The aim is to find the biaxial strain in the (001) plane at which GaInSbAs (Pmm2) has a mean nearest-neighbour distance of 2.618 Å, to within 0.002 Å. Runs are made with PBEsol in CP2K 2026.2. The available settings are -1.5, -0.75, 0, +0.75 and +1.5 %. Runs at other values are not possible.

At 0 % the result is 2.604 Å.

Current value: too low. Because stretching a crystal usually moves its atoms apart, the search moves toward +0.75 %. Result: 2.611 Å.

From the last two results, a straight line meets the target at roughly +1.50 %. The run at +1.5 %, the closest available, gives 2.619 Å.

This is within the tolerance, so the search stops here.